## Reaching a target volume per atom in Cs2HfCl6 (Fm-3m) by adjusting the biaxial strain in the (110) plane

At what biaxial strain in the (110) plane does the volume per atom of Cs2HfCl6 (Fm-3m) come to 29.869 Å³, within 0.090 Å³? Calculations with PBEsol in GPAW answer this. The available settings are limited to -1.5, 0, +1.5 and +3 %.

At +1.5 %, the first calculation yields 31.002 Å³.

Our current value is too high, and stretching a crystal usually gives it more volume. The search therefore moves to −1.5 %, which gives 29.814 Å³.

The result is close enough to the target, so we are done after two runs.